This section searches 11 crystals that contain silicon for one whose band gap is 1.86 eV, within 0.08 eV. Each candidate is calculated separately with PBE0 in PySCF. The crystal structures were relaxed beforehand with PBE, a different method from the one used for these values. The mean atomic mass of each candidate is already known and is listed below.

```
candidate     structure  mean atomic mass (u)
SiGe2Sn3           P3m1                 88.25
SiGe               Pnma                 50.36
SiGe7             P-43m                 67.06
Si3GeC4           P-43m                 25.62
Si7Sn             P-43m                 39.41
Si2Sn              P3m1                 58.29
Si7Ge             P-43m                 33.65
Si3Sn             P-4m2                 50.74
HfPtSi     half-Heusler                133.89
SiGe        zinc blende                 50.36
Si2TeS3              C2                 46.66
```

Previous results for crystals that contain silicon show mean atomic mass and band gap varying in opposite directions in most cases, those with a higher mean atomic mass having a smaller band gap. This was used to direct the search.

The first candidate is Si2Sn, with a calculated band gap of 1.18 eV.

To raise the result, a candidate with a lower mean atomic mass is selected: Si7Sn (39.41 u), giving 1.54 eV.

This result is too low, so a crystal with a lower mean atomic mass is taken next: Si7Ge, with 33.65 u. It gives 1.87 eV.

As the result lies within the tolerance, the search ended with this crystal.